For WMoO6 (Cmm2) we ask which strain along [001] under uniaxial stress gives a uniaxial stress of 2.3 GPa within 0.2 GPa. The answer comes from a series of PET-OMAD-S calculations carried out in UPET. Only -3, -1.5, +1.5 and +3 % can be chosen as settings for a run.

The starting run at +1.5 % comes out at 1.4 GPa. So far the result is too low. We know that more stretching needs more tensile stress, and this tells us which side to move to. The next setting is +3 %, and it gives 2.4 GPa. With this, we are within the tolerance of the target, and no further runs are needed.